Volume per atom of GaGe2SbTe5 (P3m1) as a function of biaxial strain in the (0001) plane, and where it meets the target

Using rev-vdW-DF2 in VASP 6.6.1, I looked for the biaxial strain in the (0001) plane that brings the volume per atom of GaGe2SbTe5 (P3m1) to 28.04 Å³, to within 0.07 Å³. I should say that runs are possible at -3, -1.5, 0, +1.5 and +3 % and at nothing in between.

I started at 0 %, which gave 28.39 Å³.

Up to now the value is too high. It is known that stretching a crystal usually gives it more volume. Following that, the search moves on to -1.5 %, where the result is 27.99 Å³.

This result is close enough to 28.04 Å³, so no further runs are needed. The search took two runs in total.

Between the runs, an interpolation puts exactly 28.04 Å³ at about -1.31 %.